For MgO (rock salt) we seek the pressure that brings its Debye temperature to 920 K, allowing a tolerance of 2 K. The calculations are run with PBEsol in Quantum ESPRESSO 7.5. Only the settings 0, 1.5, 3 and 4.5 GPa can be computed. Intermediate values are not available.

The first run, at 3 GPa, gives 944 K. We are above the target, but with only one point we cannot say which way to move. A run at 1.5 GPa gives 932 K. The straight line through the last pair of points crosses the target at about 0.0 GPa, so the next run is at 0 GPa, the nearest setting. It yields 921 K. This is within the tolerance, so the search stops here.